## Ba2TiSnO6 (Fm-3m): minimum direct gap as controlled by pressure

The question addressed here is what pressure gives Ba2TiSnO6 (Fm-3m) a minimum direct gap of 3.133 eV, to within 0.020 eV. Each step is a calculation with PBEsol, carried out in VASP 6.6.1. The available settings are limited to 0, 2, 4, 6 and 8 GPa.

At 8 GPa, the starting point, the result is 3.274 eV. The first run used a setting at one end of the available range, and its value was too high. Only settings on one side therefore remain, and the next is 4 GPa, which gives 3.176 eV. A straight line through the last two runs reaches the target at about 2.2 GPa. The nearest available setting is 2 GPa, which gives 3.069 eV. The search ends without a match. The target of 3.133 eV lies between the results for 2 GPa and 4 GPa, which are neighbours among the available settings, yet both are outside the tolerance. 4 GPa comes closest with 3.176 eV. Interpolating linearly gives roughly 3.2 GPa.